Which share of Pb replaced by Ge brings the lattice parameter b of MgHgPb2As4 (I-4) to 12.034 Å, give or take 0.060 Å? The answer comes from r2SCAN calculations in VASP. No values are stored for settings other than 0, 25, 50, 75 and 100 %.

A first calculation at 0 % yields 12.352 Å.

With the first run at an extreme setting and a result above the target, there is no room to go further out. The search continues with 25 % and obtains 12.066 Å.

With 12.066 Å at 25 %, the target of 12.034 Å is met, and the search ends after two runs.